Our task concerns TaNb3CN3 (Pmm2). We look for the strain along [001] under uniaxial stress at which its transverse strain is -0.21 %, within 0.02 %. The calculations use PET-OMAD-S and run in UPET. Keep in mind that only a few settings are available. They are -1, -0.5, +0.5 and +1 %.

Our starting point is -0.5 %. There the calculation gives 0.11 %. The current value is too high. Here the physics helps, since a crystal that is stretched in one direction usually shrinks across it. The next setting is therefore +1 %. It gives -0.22 %. The result is close enough to the target of -0.21 %. We can stop the search now.